### Locating a prescribed Young's modulus within crystals that contain lutetium

Among 11 crystals that contain lutetium, the search looks for a Young's modulus of 109.72 GPa, allowing 8.00 GPa. Each candidate is calculated separately with PBEsol in VASP 6.6.1.

Known values of the volume per atom, from previous calculations, for all candidates:

\begin{tabular}{lr}
\hline
candidate & volume per atom (Å³) \\
\hline
LuAuSn (half-Heusler) & 23.50 \\
Lu2ScAlO6 (P4/mmm) & 11.02 \\
LuZrN2 (R-3m) & 12.31 \\
Na3CaLuSe4 (P-43m) & 29.51 \\
Lu3InC (Pm-3m) & 21.03 \\
LuScAlInO6 (R3) & 11.47 \\
LuHg (CsCl type) & 23.19 \\
LuYO3 (C2/m) & 12.91 \\
NaLuS2 (R-3m) & 21.16 \\
LuBi2ClO4 (P4/mmm) & 16.07 \\
LuYF6 (Fm-3m) & 19.85 \\
\hline
\end{tabular}

Among crystals that contain lutetium, a larger volume per atom has mostly gone with a lower Young's modulus in earlier results. The search uses this as a guide.

First, NaLuS2 is calculated. Result: 84.81 GPa. Below target, so the next candidate is LuYF6, with a smaller volume per atom of 19.85 Å³. It gives 85.10 GPa. This is too low, so the next candidate has a smaller volume per atom: LuBi2ClO4, with 16.07 Å³. It gives 107.55 GPa. The search ends with this crystal.